Target for AlGa (P4/mmm): a change in volume per atom of -8.2 %, within 0.4 %. I change the pressure and calculate each setting with PBE in GPAW. The settings open to me are 2, 4, 6 and 8 GPa, and nothing else.

Run 1 at 8 GPa: -9.4 %. My starting point was already at the end of the range, and the result there was too low. That leaves only one direction to go, so the next run was 6 GPa, which gave -7.5 %. No setting hits the target. 6 GPa and 8 GPa are neighbours, and -8.2 % lies between their results, but neither is within tolerance. The closest is 6 GPa with -7.5 %. A straight line between the two reaches -8.2 % at about 6.7 GPa.